**Screening of crystals of three elements for a given density**

This section searches 15 crystals of three elements for a density of 2.663 g/cm³ ± 0.400 g/cm³. Calculations use PBE in Quantum ESPRESSO 7.5, one candidate at a time.

Mean atomic mass is already known for each candidate:

<table>
<tr><th>candidate</th><th>structure</th><th>mean atomic mass (u)</th></tr>
<tr><td>Li6Br3N</td><td>I4/m</td><td>30</td></tr>
<tr><td>SrBeS4</td><td>P2_1/c</td><td>37</td></tr>
<tr><td>Co4Cu3Ag</td><td>I4/mmm</td><td>67</td></tr>
<tr><td>TiReB</td><td>Fmmm</td><td>82</td></tr>
<tr><td>Hf4AlN3</td><td>P6_3/mmc</td><td>98</td></tr>
<tr><td>LuAlO3</td><td>R3c</td><td>50</td></tr>
<tr><td>Zr3HfO8</td><td>R-3m</td><td>48</td></tr>
<tr><td>BiFeO3</td><td>P4mm</td><td>63</td></tr>
<tr><td>NiPdSi</td><td>P-62m</td><td>64</td></tr>
<tr><td>LaFeSe3</td><td>cubic perovskite</td><td>86</td></tr>
<tr><td>CoMoSi</td><td>half-Heusler</td><td>61</td></tr>
<tr><td>LaLuO3</td><td>P3m1</td><td>72</td></tr>
<tr><td>TiWN2</td><td>Imm2</td><td>65</td></tr>
<tr><td>CrFeB8</td><td>C2/m</td><td>19</td></tr>
<tr><td>VW4N5</td><td>P-6m2</td><td>86</td></tr>
</table>

The choice of the next candidate follows a trend seen in earlier results for crystals of three elements: a higher mean atomic mass mostly comes with a higher density. The search starts with LaLuO3, which gives 8.209 g/cm³. Since the value is above the target, SrBeS4 is chosen for its lower mean atomic mass (37 u). Result: 2.669 g/cm³. The result matches 2.663 g/cm³, so this crystal is the one sought. The search ends after two runs.